Search for the strain along [0001] under uniaxial stress that brings the minimum direct gap of ScGeSb3S7 (P3m1) to 0.930 eV, within 0.008 eV. The values are calculated with HSE06 in the unnamed plane-wave code. The crystal structures were relaxed beforehand with a different method, rVV10. The set of possible settings is fixed. It consists of -3, -2, -1 and 0 %.

First run: 0 %, giving 1.033 eV.

A value that is too high at an end setting leaves one direction open. The search takes that direction. −1 % gives 0.985 eV.

By a linear estimate the target lies near −2.1 %. The nearest setting available is −2 %. Result: 0.934 eV.

The tolerance is met. The search stops here.